Calculations with PBEsol in FLEUR are made for one candidate at a time to find which of 9 crystals of space group Pmmm has a density of states near the Fermi level of 0.170 states/eV per atom to within 0.040 states/eV per atom. Structures used here come from an earlier relaxation with PBE.

Values of mean atomic mass, available for all candidates, are given in the following table.

```
candidate	mean atomic mass (u)
Hf2TiRuN4	70.24
Co2NiPd	70.74
Co2PdPt	104.84
MnRu3	89.54
CuPt3	162.20
MnFePd5Pt	104.75
ZrAlB4	26.91
MnCoNiPt	91.91
Ce4Cu2AgAu	124.05
```

In earlier results for crystals of space group Pmmm, mean atomic masses and densities of states near the Fermi level mostly moved in the same direction: a higher mean atomic mass, a higher density of states near the Fermi level. This trend guides the selection here.

The search begins with Ce4Cu2AgAu, for which the result is 2.317 states/eV per atom. Since the result is above target, Hf2TiRuN4 is chosen for its lower mean atomic mass of 70.24 u. It gives 0.480 states/eV per atom. Above target. The next candidate, ZrAlB4, has a lower mean atomic mass of 26.91 u and returns 0.161 states/eV per atom. This crystal meets the target, and no further candidates need to be checked.